The question here is which of 12 crystals that contain phosphorus has a shear modulus of 25.1 GPa, within 2.0 GPa. We calculate the shear modulus for one candidate at a time with PET-OMAD-S in UPET 0.3.1.

Here is the mean nearest-neighbour distance of each candidate, taken from earlier calculations.

| candidate | structure | mean nearest-neighbour distance (Å) |
|---|---|---|
| AlPt5P | P4/mmm | 2.5203 |
| GaIn4Sb3P2 | Cm | 2.5603 |
| Be2Pb2AsP3 | R3m | 2.3295 |
| Al5As2P2N | R3m | 2.2467 |
| In4Sb3P | Pmm2 | 2.6892 |
| AlSb3As3P | Pm | 2.6158 |
| Al3Ga2As2P3 | Cm | 2.3782 |
| GaP | WC type | 2.5809 |
| Ba2Cu2SbP | P-6m2 | 2.7829 |
| Ga2AsP | P-4m2 | 2.3879 |
| InCuSn2P4 | I-4 | 2.3668 |
| LuScP2O8 | I-4m2 | 1.6594 |

For crystals that contain phosphorus, earlier results suggest that the mean nearest-neighbour distance and the shear modulus tend to move in opposite directions: a larger mean nearest-neighbour distance mostly means a lower shear modulus. That guides which candidate to try.

Our first calculation is for In4Sb3P. The result is 20.5 GPa. That is too low. The next candidate, AlSb3As3P, has a smaller mean nearest-neighbour distance (2.6158 Å) and gives 25.1 GPa. The result falls inside the tolerance, so this crystal is the one we were after.